Calculations with PBE in VASP 6.6.1, performed for one candidate at a time, were used to find which of 15 point defects in crystals that contain tellurium has a change in volume per atom of -0.860 %, within 0.100 %.

Earlier calculations provide the distance to the site's neighbours for every candidate, as given below.

```
candidate    crystal structure                      defect  mean distance to neighbours (Å)
Zn5Te3Se2                I-4m2  As-doped, cell of 30 atoms                             2.44
GaInTe2                   R-3m                    7.14% As                             2.83
HgCdTe2                   P3m1                    11.1% Al                             2.69
InAuTeSe                   R3m  Pb-doped, cell of 28 atoms                             3.07
GeTe                       R3m                    6.25% Sb                             3.07
InCuTeS             I2_12_12_1                    12.5% Sn                             2.80
CdHgTeSe                  Pmm2                    12.5% Cl                             3.10
PdTeSe                    P3m1  Br-doped, cell of 27 atoms                             2.74
Hg5Te4S                    R3m                    8.33% Cl                             3.06
Zn2Cd2TeS3                P3m1  Sb-doped, cell of 32 atoms                             2.71
Mg2BeCd2Te5                R3m                      20% As                             2.69
Mg2Cd2Te3Se               Amm2   P-doped, cell of 32 atoms                             2.55
La2Sb2TeS               P4/nmm  Se-doped, cell of 24 atoms                             3.07
ZnCd2TeSeS                Pmm2  Cl-doped, cell of 24 atoms                             2.90
GeSn2Te2Se                P3m1                    12.5% In                             3.21
```

For point defects in crystals that contain tellurium, earlier results indicate that the change in volume per atom is mostly larger where the distance to the site's neighbours is larger. This served as a guide in the search.

For CdHgTeSe with 12.5% Cl, the first candidate, the calculated change in volume per atom is 1.001 %. Next, Cl-doped ZnCd2TeSeS was chosen for its smaller distance to the site's neighbours of 2.90 Å, since the previous value was too high. It yields 3.853 %. For Cl-doped ZnCd2TeSeS, the value departs from the target despite the rule of thumb, showing that the distance to the site's neighbours is not all that matters. We proceeded with the search. With the value above the target, we turned to As-doped Zn5Te3Se2, whose distance to the site's neighbours is smaller at 2.44 Å, giving -1.604 %. Assuming a linear relation between the last two points, the target corresponds to a distance to the site's neighbours of roughly 2.50 Å. Among the candidates left, P-doped Mg2Cd2Te3Se is closest at 2.55 Å, and it yields -0.802 %. Accordingly, this is the crystal being sought, found after four runs.